### HfN (rock salt): matching a target volume per atom by varying the share of Hf replaced by Zr

We searched for the share of Hf replaced by Zr that gave HfN (rock salt) a volume per atom of 11.37 Å³, within 0.02 Å³. The calculations used PBEsol in VASP. The available settings were 0, 25, 50, 75 and 100 %. No others could be used.

A first run at 75 % came out at 11.69 Å³. This was too high. With one run only, the direction was unknown. A run at 50 % gave 11.56 Å³. The linear estimate from the last two runs was about 13 %. The nearest setting we could use was 25 %. There the value was 11.44 Å³. Fitting a straight line to the last two points gave about 10 %. At 0 %, the nearest available setting, the value was 11.32 Å³. The search ended without a match. 0 % and 25 % sat next to each other, and the target of 11.37 Å³ lay between their results. Both missed the tolerance. 0 % was closer and gave 11.32 Å³. Straight-line interpolation placed the target near 10 %.

The runs were as follows, in order.

```
share replaced (%),volume per atom (Å³)
75,11.69
50,11.56
25,11.44
0,11.32
```